The search looks among 12 films with (11-20) faces for one with an ionisation energy of 4.49 eV ± 0.10 eV. Candidates are calculated one by one with PBEsol in the unnamed code. For each candidate, the band gap is known from earlier calculations:

| candidate | crystal structure | film | band gap (eV) |
|---|---|---|---|
| Mg3N2(11-20) | R-3c | 5.4 Å | 0.25 |
| ScAl2InN4(11-20) | P3m1 | 6.6 Å | 1.53 |
| Ga2AsP(11-20) | P3m1 | 5.9 Å | 0.85 |
| ZnSiO3(11-20) | R-3 | 4.8 Å | 2.82 |
| Ga2AsN(11-20) | R3m | 5.4 Å | 0.35 |
| Zn2Cd2TeS3(11-20) | P3m1 | 8.1 Å | 1.53 |
| Al3GaP2N2(11-20) | P3m1 | 7.0 Å | 1.41 |
| ZrZnN2(11-20) | P3m1 | 8.2 Å | 2.12 |
| NaTaO3(11-20) | R3c | 11.0 Å | 3.04 |
| K2PtC2(11-20) | P-3m1 | 7.6 Å | 0.34 |
| Al2TeC(11-20) | R3m | 9.1 Å | 0.43 |
| Si(11-20) | P6_3/mmc | 7.7 Å, H-capped | 1.59 |

Earlier results for films with (11-20) faces show that those with a larger band gap mostly have a higher ionisation energy. This guides the choice of candidates.

We start with NaTaO3(11-20): 6.54 eV. Above target, so the search moves to Al3GaP2N2(11-20), with a smaller band gap (1.41 eV), and obtains 5.35 eV. Too high. Next is Al2TeC(11-20), whose band gap is smaller at 0.43 eV. Result: 4.45 eV. This is the crystal the search was looking for.